**Matching a required electron affinity within films that contain aluminium**

Candidates: 10 films that contain aluminium. The electron affinity of each is calculated in turn with HSE06@PBE in GPAW 26.7.0 until one reaches 4.45 eV within 0.04 eV. Structural relaxation was done separately, with PBE, prior to these calculations.

Band gap for each candidate, from earlier calculations:

| candidate | crystal structure | film | band gap (eV) |
|---|---|---|---|
| AlB2N3(010) | Cm | 4.0 Å | 2.349 |
| AlP(110) | zinc blende | 9.7 Å | 1.739 |
| AlGa5As6(010) | Cm | 6.1 Å | 0.937 |
| Al5Ga3In2N10(11-20) | – | 8 Å, In at the surface | 2.327 |
| Al6As5P(010) | Cm | 6.0 Å | 1.032 |
| AlGaInAs3(010) | Imm2 | 4.2 Å | 2.010 |
| Al2GaAsN2(100) | P2_1 | 10.3 Å | 2.288 |
| AlGaO3(100) | C2/m | 5.2 Å | 3.963 |
| Al2GaP2N(100) | I-4m2 | 5.5 Å | 0.930 |
| AlGa4P5(100) | Imm2 | 7.8 Å | 2.029 |

The choice of candidate follows a trend seen in earlier results for films that contain aluminium. There, a larger band gap mostly comes with a smaller electron affinity. First run: AlGaInAs3(010), giving 3.60 eV. To raise the value, a crystal with a smaller band gap is taken: Al2GaP2N(100), at 0.930 eV. Its result is 4.44 eV. This crystal satisfies the requirement, so no further candidates are checked. Total: two runs.